# Searching crystals of space group C2/m for a target band gap

Which of 13 crystals of space group C2/m has a band gap of 4.5 eV, within 0.2 eV? The band gap is calculated for one candidate at a time. The calculations use r2SCAN in the unnamed code. The table below shows the formation energy for each candidate. These values come from earlier calculations.

<table>
<tr><th>candidate</th><th>formation energy (eV/atom)</th></tr>
<tr><td>WMo7N8</td><td>−0.464</td></tr>
<tr><td>Pb2SO5</td><td>−1.534</td></tr>
<tr><td>ThZr2O6</td><td>−3.826</td></tr>
<tr><td>Hf2Ta3</td><td>0.116</td></tr>
<tr><td>Lu2ScAlO6</td><td>−3.642</td></tr>
<tr><td>Ta6Nb</td><td>0.003</td></tr>
<tr><td>Pb2TeSe</td><td>−0.580</td></tr>
<tr><td>ScAlIn2O6</td><td>−2.595</td></tr>
<tr><td>Y2ScAlO6</td><td>−3.695</td></tr>
<tr><td>Mg2Ge3</td><td>0.096</td></tr>
<tr><td>ThTi2O6</td><td>−3.621</td></tr>
<tr><td>ScAlGa2O6</td><td>−2.656</td></tr>
<tr><td>Mg2C3</td><td>0.045</td></tr>
</table>

For crystals of space group C2/m, earlier results link two properties. When the formation energy is higher, the band gap is mostly smaller. The search follows this trend.

The search begins with ThTi2O6. The band gap is 3.4 eV. This lies below the target. A lower formation energy should help. ThZr2O6 is taken next, with a formation energy of −3.826 eV/atom. The result is 5.0 eV. Too high. The next candidate needs a higher formation energy. That is Lu2ScAlO6, at −3.642 eV/atom. Its result is 4.5 eV. This crystal meets the target of 4.5 eV. The search is complete.